It is to be determined at which biaxial strain in the (0001) plane the mean nearest-neighbour distance of Ti2Mo2C3 (R3m) is 2.141 Å, with a tolerance of 0.001 Å. PBE calculations in SIESTA are used for this. Only the settings -1, 0, +1 and +2 % are available for the runs.

A first run was made at 0 %, giving 2.132 Å.

With the value so far being too low, the search is moved towards +1 %, because stretching a crystal usually moves its atoms apart. This run gives 2.141 Å.

As the target is reached within the tolerance, the search is stopped. Two runs were made in all.